# Using share of As replaced by P to steer Ga7Sb3As4 (R3) toward a chosen lattice parameter a

At which share of As replaced by P does the lattice parameter a of Ga7Sb3As4 (R3) reach 10.912 Å, within 0.010 Å? We answer this with PBE calculations in VASP. Only the settings 0, 25, 50, 75 and 100 % are available, so the search is limited to these values.

The search opens with a run at 0 %, which gives 11.132 Å. The value from the first run, made at the extreme setting, is too high. With only one direction left, we take 50 % next. The result is 10.975 Å. A linear estimate based on the last two runs gives 70 %. Next is 75 %, the closest available setting, with a result of 10.908 Å. This meets the target of 10.912 Å within the tolerance. The search is complete.

The table below lists all runs described above, in the order in which they were made.

| share replaced (%) | a (Å) |
|---|---|
| 0 | 11.132 |
| 50 | 10.975 |
| 75 | 10.908 |